We calculate the electron affinity of 10 films that contain phosphorus with HSE06 in VASP, one candidate at a time, until one comes within 0.1 eV of 4.4 eV. The geometries going into these calculations come from a prior relaxation with PBE.

Each candidate's band gap is known from previous calculations and is listed below.

```json
[
  {"candidate": "In2SbP(110)", "crystal structure": "–", "film": "8 Å, Sb at the surface", "band gap (eV)": 1.262},
  {"candidate": "Al3PN2(110)", "crystal structure": "Cmc2_1", "film": "5.0 Å", "band gap (eV)": 2.866},
  {"candidate": "Al5SbAs3P(010)", "crystal structure": "Imm2", "film": "4.1 Å", "band gap (eV)": 2.066},
  {"candidate": "AlGa2B2P5(11-20)", "crystal structure": "R3m", "film": "7.2 Å", "band gap (eV)": 1.662},
  {"candidate": "Al5AsP4(100)", "crystal structure": "I-4", "film": "8.8 Å", "band gap (eV)": 1.188},
  {"candidate": "GaInP2(11-20)", "crystal structure": "P3m1", "film": "4.0 Å", "band gap (eV)": 2.671},
  {"candidate": "AlPO4(001)", "crystal structure": "P2_1", "film": "13.5 Å", "band gap (eV)": 6.252},
  {"candidate": "Ga2In2AsPN2(11-20)", "crystal structure": "–", "film": "8 Å, P at the surface", "band gap (eV)": 1.186},
  {"candidate": "GaP(110)", "crystal structure": "zinc blende", "film": "11.7 Å", "band gap (eV)": 1.881},
  {"candidate": "Al4GaP5(100)", "crystal structure": "I-4m2", "film": "7.8 Å", "band gap (eV)": 2.153}
]
```

In earlier results for films that contain phosphorus, the electron affinity was mostly smaller where the band gap was larger. We use that to pick the next candidate.

1. The first candidate is GaP(110), and its electron affinity comes out at 3.9 eV.
2. The result is below the target. Next is Ga2In2AsPN2(11-20), whose band gap is smaller at 1.186 eV, and it comes out at 4.4 eV.

Since the value is within the tolerance, this is the crystal the search was meant to find.